# Value of the strain along [0001] under uniaxial stress for a chosen transverse strain in LaLuO3 (P3m1)

The transverse strain of LaLuO3 (P3m1) should reach 0.39 %, within 0.04 %. The strain along [0001] under uniaxial stress needed for this is found from PBE calculations in VASP. Calculations are available only at the following settings: -1.6, -0.8, +0.8 and +1.6 %.

At -0.8 %, the first run yields 0.18 %. The result is too low, and because a crystal that is stretched in one direction usually shrinks across it, the next setting is -1.6 %. It yields 0.37 %. The result meets the target of 0.39 % within the tolerance, so no further run is needed. The search took two runs.